### Screening of films that contain cobalt for a target net spin moment per atom

Among 15 films that contain cobalt, a crystal with a net spin moment per atom of 1.21 μB, within 0.06 μB, is sought. Candidates are calculated one after the other with LDA in GPAW. Before the values were calculated, the structures were relaxed with PBEsol.

Earlier calculations provide the density of states near the Fermi level of every candidate, as shown below.

| candidate | crystal structure | film | DOS within 0.2 eV of the Fermi level (states/eV per atom) |
|---|---|---|---|
| CoRuSi2(100) | P2_1 | 9.1 Å | 0.5 |
| CoCu5Pt(010) | Cm | 6.5 Å | 0.7 |
| Co2PdPt(001) | – | 9 Å, Pt at the surface | 1.3 |
| CoPd(100) | – | 8 Å, Pd at the surface | 1.1 |
| FeCo3(111) | Cu3Au type | 4.0 Å | 1.0 |
| FeCo2Pt(110) | – | 8 Å, Pt at the surface | 1.2 |
| Al5Co4Pt(110) | P4/mmm | 7.9 Å | 0.8 |
| CoRh(10-10) | R-3m | 3.8 Å | 1.7 |
| CoCu(10-10) | P-3m1 | 4.3 Å | 0.9 |
| CoRu(001) | – | 8 Å, Ru at the surface | 1.8 |
| AlCoCuW(110) | P4mm | 7.9 Å | 0.9 |
| CoNi(110) | P4/mmm | 10.3 Å | 1.3 |
| Co2PBr(11-20) | P-6m2 | 4.8 Å | 0.8 |
| TiCoCu(001) | – | 9 Å, Co at the surface | 1.0 |
| VCo2Si3(111) | – | 12 Å, V at the surface | 0.5 |

Among films that contain cobalt, a higher density of states near the Fermi level has mostly been found together with a larger net spin moment per atom in earlier results. The choice of the next candidate is guided by this.

1. A first calculation was made for CoPd(100), giving 1.12 μB.
2. To bring the result up, a candidate with a higher density of states near the Fermi level is needed. The next calculation is for Co2PdPt(001), with a density of states near the Fermi level of 1.3 states/eV per atom, and gives 1.13 μB.
3. The value is too low. The search moves to a higher density of states near the Fermi level. For CoRh(10-10), with 1.7 states/eV per atom, the result is 1.22 μB.

The target of 1.21 μB is met by this crystal, so the search is ended here.